At which pressure does the volume per atom of W4N3 (I4/mmm) come to 11.15 Å³, within 0.01 Å³? We determine this with PBE in VASP 6.6.1. The available settings are 0, 2, 4 and 8 GPa, and no others.

The first run, at 0 GPa, gives 11.28 Å³.

The value so far is too high. Since pressure lowers the volume per atom, the next run moves to 2 GPa, which gives 11.21 Å³.

A straight line through the last two runs reaches the target at about 3.7 GPa. The nearest available setting is 4 GPa, and it gives 11.15 Å³.

The value falls within the tolerance, and the search concludes here.

The following table gathers all runs from this section in the order of their execution.

```
pressure (GPa),volume per atom (Å³)
0,11.28
2,11.21
4,11.15
```